At which biaxial strain in the (001) plane does the mean nearest-neighbour distance of Ge (diamond) come to 2.4984 Å, within 0.0010 Å? Calculations with PBE in VASP are used to answer this. Only the settings -1, -0.5, 0, +0.5 and +1 % were available for the runs.

With the setting at 0 %, the first result is 2.5038 Å. So far the result is too high, and because stretching a crystal usually moves its atoms apart, the search moves to -1 %. There the calculation gives 2.4934 Å.

From a linear estimate through the last two runs, the target lies near -0.52 %, so the next run is at -0.5 %, the closest setting available. It gives 2.4986 Å. This is within the tolerance, and the search ends after three runs.